A density of 5.370 g/cm³, within 0.005 g/cm³, was sought for InSb (zinc blende) by varying the strain along [111] under uniaxial stress. All runs were performed with rev-vdW-DF2 in CP2K. No settings other than -1.2, 0, +1.2 and +2.4 % can be used in the calculations.

A first run was made at +1.2 % and gave 5.333 g/cm³. Because stretching a crystal usually lowers its density, a value that is too low indicates on which side the next setting should lie. Accordingly, 0 % was tried, with a result of 5.367 g/cm³. This lies within the tolerance, and the search was ended after two runs.